Which of 10 films with (100) faces has an ionisation energy of 8.211 eV, within 0.100 eV? The ionisation energy is calculated for one candidate at a time with HSE06@PBE in GPAW. The geometries come from an earlier relaxation with PBEsol. The candidates and their band gaps from earlier calculations are listed in the table.

```
candidate       crystal structure    film  band gap (eV)
Al3In2P5(100)                Imm2   4.0 Å          2.806
ZnCl2(100)                 Pna2_1  12.8 Å          4.729
Al3BiAs2(100)               I-4m2  10.4 Å          0.650
Al3SbAs2(100)                Imm2   8.3 Å          1.672
BaZnAsF(100)               P4/nmm   4.2 Å          1.746
MgCd2Se3(100)               I-4m2   4.3 Å          2.989
NaLaCd4P4(100)               P2/m  14.0 Å          1.629
LaTaSi2O8(100)              I-4m2  10.3 Å          4.940
CaHgF4(100)                  Cmmm  10.9 Å          3.861
Sr2CN2Cl2(100)               C2/m   4.8 Å          4.599
```

Earlier results on films with (100) faces give a trend. Where the band gap is larger, the ionisation energy is mostly higher. The choice of candidate follows it.

NaLaCd4P4(100) goes first and gives 4.583 eV. Since this falls short of the target, the search moves to a larger band gap. ZnCl2(100) has 4.729 eV and gives 8.189 eV. This crystal is the one sought. No further candidates need checking.